Calculations with HSE06@PBE in GPAW are carried out at several settings of biaxial strain in the (010) plane in order to determine where the band gap of Ge2SeS (Pmn2_1) reaches 1.62 eV, within 0.02 eV. The geometries were taken from an earlier relaxation carried out with r2SCAN+rVV10. Runs can be carried out at -0.8, 0, +0.8 and +1.6 % only.

At 0 %, the starting point, the calculation returns 1.47 eV.

Being below the target, this result calls for a second run to show the direction of change. At +0.8 %, the value is 1.61 eV. The result matches the target within the tolerance, and the workflow stops after two runs.